The aim is to find the thickness of a film with (110) faces for which ZnSe (zinc blende) has a minimum direct gap of 1.784 eV, to within 0.010 eV. Calculations with PBEsol, carried out in VASP, serve this purpose. For this purpose, computations are limited to the values 6, 8, 10 and 12 Å.

The first run, at 12 Å, gives 1.708 eV. A result below the target at the outermost setting leaves only one direction open for the search. The calculation proceeds to 10 Å, which gives 1.780 eV. With this result the target of 1.784 eV is met within the tolerance, and the search is complete.